At what biaxial strain in the (001) plane does the density of GaInSb2 (P-4m2) reach 5.526 g/cm³, within 0.005 g/cm³? Calculations with PBE+D3(BJ) in VASP answer this. The available settings are -1, -0.5, 0, +0.5 and +1 %. No others can be computed.

The first setting tried is 0 %. It yields 5.576 g/cm³. Current value: too high. Because stretching a crystal usually lowers its density, we move to +0.5 %. Result: 5.550 g/cm³. A linear estimate from the last two points gives about +0.96 %. We run the closest available setting, +1 %, and get 5.526 g/cm³. That is within the tolerance, so no further run is needed. Total: three runs.